The question is which of 15 crystals of space group Cmmm has a formation energy of -0.55 eV/atom, within 0.10 eV/atom. The formation energy is calculated for one candidate at a time with r2SCAN in VASP 6.6.1.

Earlier calculations give the mean nearest-neighbour distance of each candidate. The table lists these values.

| candidate | mean nearest-neighbour distance (Å) |
|---|---|
| TaNbO5 | 1.9076 |
| MgTa2O6 | 1.9506 |
| TaSeO | 2.2276 |
| HfTiSi2 | 2.6354 |
| TaWO4 | 1.9927 |
| Ca3ZrSn2O9 | 2.1402 |
| YSc5N6 | 2.2428 |
| TaWMo | 2.7491 |
| TiNbGe2 | 2.6126 |
| AgSn3 | 3.2310 |
| VSnS4 | 2.4083 |
| W2MoO9 | 1.9019 |
| Ta3NbC4 | 2.2279 |
| TiAl6W | 2.6808 |
| ZrGe3O8 | 1.9606 |

This search draws on earlier results for crystals of space group Cmmm. In those, the formation energy was mostly higher when the mean nearest-neighbour distance was larger. The next candidate is chosen accordingly.

Candidate one is TaWMo. The calculated value is -0.11 eV/atom.

This is above the target. The next candidate should have a smaller mean nearest-neighbour distance. The choice is TiNbGe2 (2.6126 Å), which gives -0.36 eV/atom.

The last two results, joined by a straight line, suggest a mean nearest-neighbour distance of about 2.5089 Å. Among those left, VSnS4 (2.4083 Å) is closest, and it gives -0.59 eV/atom.

The crystal matches the target within the tolerance. No further candidates are needed.